The goal is a density of 6.90 g/cm³ for Y2TaNbO8 (P2), within 0.02 g/cm³. The setting varied is the pressure. Calculations use MACE-MPA-0+D3(BJ) in MACE 0.3.16. Only the settings 0, 4, 8 and 12 GPa are available for runs.

Run one uses 0 GPa. It yields 6.44 g/cm³.
The value so far is too low. Since pressure raises the density, the next setting is taken from the side this points to. That setting is 8 GPa. It gives 6.77 g/cm³.
The last two results define a straight line. This line meets the target at about 11.2 GPa. The next run uses the nearest setting, 12 GPa, and gives 6.91 g/cm³.
The result is close enough to the target. The search finishes after three runs.